For NiPtS2 (Pmmm), the biaxial strain in the (001) plane is varied until the strain normal to the plane is -2.37 % within 0.20 %. All runs use PBEsol in VASP 6.6.1. The available settings are limited to -3, -1.5, +1.5 and +3 %.

A first run at +1.5 % yields -1.22 %.
The value so far is too high. Since a crystal that is stretched in a plane usually gets thinner across it, the next run uses +3 %, which gives -2.37 %.
The result is within the tolerance, and the search stops.